**The biaxial strain in the (001) plane at which Co9Ni2Pt (P4/mmm) reaches a target density**

We searched for the biaxial strain in the (001) plane at which the density of Co9Ni2Pt (P4/mmm) equals 10.100 g/cm³ to within 0.020 g/cm³. All runs used PET-OMat-S as implemented in UPET. Runs can be performed at 0, +1.5, +3 and +4.5 %, and at no other setting.

The first run, at 0 %, gave 10.338 g/cm³. So far the result is too high. It is known that stretching a crystal usually lowers its density. The search therefore moves to +1.5 %. There the value is 10.213 g/cm³. The last two runs define a straight line that meets the target at roughly +2.9 %. The nearest setting we could use was +3 %, and it gave 10.111 g/cm³. This meets the tolerance. In total, the search required three runs.

The following table summarizes every run in the sequence in which it was carried out.

| strain (%) | density (g/cm³) |
|---|---|
| 0 | 10.338 |
| 1.5 | 10.213 |
| 3 | 10.111 |